**How I found the pressure for a chosen electronic permittivity in Cs2TiBr3Cl3 (R3m)**

At what pressure does Cs2TiBr3Cl3 (R3m) reach an electronic permittivity of 3.9, within 0.1? I worked it out with PBEsol calculations in the unnamed plane-wave code. Runs are only possible at 0, 1.5, 3 and 4.5 GPa, so I'll stick to those.

First I tried 0 GPa. That gives 3.7. A run at one limit of the range gave a value that is too low. The search can only move inward from there. Next comes 3 GPa, with a result of 4.5. The target lies between the results at 0 GPa and 3 GPa, so I tried 1.5 GPa, which is in between. It gives 4.2. Between the neighbouring settings 0 GPa and 1.5 GPa, the result crosses 3.9, yet both miss the tolerance. The best I have is 0 GPa, at 3.7. If you draw a straight line between the two, it reaches 3.9 at about 0.6 GPa.